### Finding a target bulk modulus among crystals that contain gallium

This section describes a search among 13 crystals that contain gallium for a bulk modulus of 80 GPa, allowing 5 GPa. Candidates are calculated one at a time with MACE-MPA-0 in MACE. The following table gives the formation energy for each candidate. All values come from earlier calculations.

```
candidate            formation energy (eV/atom)
AlGa2Sb2As (Cm)                          -0.218
GaAl3As4 (P3m1)                          -0.454
Mn3GaFe3Si (R3m)                         -0.189
Ta3NbGa4O16 (I-42m)                      -2.526
TaNb3Ga4O16 (C2)                         -2.462
ScGaSi2O7 (C2)                           -2.891
AlGaIn3As3N2 (Cm)                        -0.208
Zn6Al3GaO12 (Cm)                         -2.089
LiGaPb2O6 (P-31m)                        -1.258
Al2Ga3InSb4As2 (C2)                       0.033
Al2GaB3As6 (P3m1)                         0.019
Mn2GaPt (Pmmm)                           -0.296
MgGa4CdO8 (F-43m)                        -2.028
```

Earlier results for crystals that contain gallium show that those with a higher formation energy mostly have a lower bulk modulus. We use this to guide the choice among the candidates.

We begin with Mn3GaFe3Si, whose bulk modulus comes out at 163 GPa. To bring the value down, the next candidate is Al2Ga3InSb4As2, with a higher formation energy, namely 0.033 eV/atom. Its result is 48 GPa. A straight line through the last two results puts the target at a formation energy of about -0.029 eV/atom. Of the candidates left, Al2GaB3As6 comes nearest, at 0.019 eV/atom, and it gives 75 GPa. This crystal therefore meets the target of 80 GPa within the tolerance, and the search ends after three runs.